## Exercise: searching crystals that contain oxygen for a wanted volume per atom

Which crystal has a volume per atom of 32.072 Å³, within 0.300 Å³? There are 10 crystals that contain oxygen to choose from. We calculate the volume per atom for one at a time, with MACE-MPA-0 in MACE 0.3.16.

Each candidate comes with a known mean atomic mass, shown in the table.

| candidate | mean atomic mass (u) |
|---|---|
| KTi2TaO6 (P4mm) | 41.18 |
| Sn4SeSO6 (R3m) | 56.82 |
| LaSc2BiO6 (R32) | 53.38 |
| ScTi2CuO6 (I-42m) | 30.02 |
| K2TaNbO6 (Amm2) | 44.80 |
| Mg3CdSiSnO8 (R3m) | 32.87 |
| CuSnO3 (Pca2_1) | 46.05 |
| Zr3Si2O10 (C2/m) | 32.66 |
| BaSr3Sb2O (I4mm) | 94.24 |
| MgCo2O4 (spinel) | 29.45 |

To choose, we look at earlier results for crystals that contain oxygen. There, a larger volume per atom mostly goes with a higher mean atomic mass.

1. For Mg3CdSiSnO8, the first candidate, we get 11.452 Å³.
2. The result lies below the target. So we turn to Sn4SeSO6, which has a higher mean atomic mass of 56.82 u. Its value is 17.399 Å³.
3. We are too low. A crystal with a higher mean atomic mass should help. BaSr3Sb2O has 94.24 u and gives 32.146 Å³.

This matches the target of 32.072 Å³, so this crystal is the answer.